Which of 9 films that contain oxygen has an ionisation energy of 4.9 eV, within 0.1 eV? We calculate the ionisation energy with vdW-DF-cx in VASP 6.6.1, one candidate at a time. All structures here are relaxed beforehand with PBE.

Previous calculations supply the band gap for all candidates, which the table shows.

| candidate | crystal structure | film | band gap (eV) |
|---|---|---|---|
| Cu2O(111) | Pn-3m | 12.5 Å | 0.4 |
| HfSnO4(101) | I4_1/amd | 9.7 Å | 1.9 |
| SiO2(001) | P4_12_12 | 10.6 Å | 3.6 |
| In2O3(010) | Pbcn | 11.2 Å | 0.2 |
| YNbO4(001) | P2/c | 10.6 Å | 3.4 |
| MgPbO2(100) | P4/nmm | 9.6 Å | 1.4 |
| ZrO2(100) | P4_2/nmc | 9.1 Å | 2.9 |
| HfTiO4(010) | Pc | 10.0 Å | 2.9 |
| MgTiO3(0001) | R-3 | 18.7 Å | 2.1 |

For films that contain oxygen, earlier results link a larger band gap to a higher ionisation energy in most cases. We let this steer the search.

1. For SiO2(001), our first candidate, the ionisation energy is 8.2 eV.
2. We need a lower value, so we choose Cu2O(111), with a smaller band gap of 0.4 eV. Its result is 4.9 eV.

This is the crystal we are looking for, so the search stops here.